**Searching crystals of space group Immm for a wanted density**

Goal: find a crystal among 11 crystals of space group Immm with a density of 9.541 g/cm³ ± 0.200 g/cm³. Each candidate gets its own PET-OMat-S run in UPET. The candidates, with their mean atomic mass, which is known already:

```
candidate,mean atomic mass (u)
ZnPb2Se3,119.45
Ni2Mo,71.11
FeCoNi5Pt,75.42
Ge2SnS3,60.02
ScMn2S3,41.84
CdAg2,109.38
Co4NiSi10,38.35
AlIn5Sb6,110.97
Ta2MoSi6,69.60
TiTa2NbO8,52.56
Pb3SeS2,127.45
```

Earlier results for crystals of space group Immm show that those with a higher mean atomic mass mostly have a higher density as well. That guides which candidate to try.

The first run is for Ta2MoSi6: 8.046 g/cm³. The result is below the target, so the next candidate should have a higher mean atomic mass. FeCoNi5Pt has 75.42 u and comes out at 10.760 g/cm³. A linear estimate from the two most recent results suggests a mean atomic mass of approximately 72.81 u. The nearest remaining candidate is Ni2Mo, with 71.11 u, which yields 9.624 g/cm³. So this crystal is the one, and no further candidates need checking.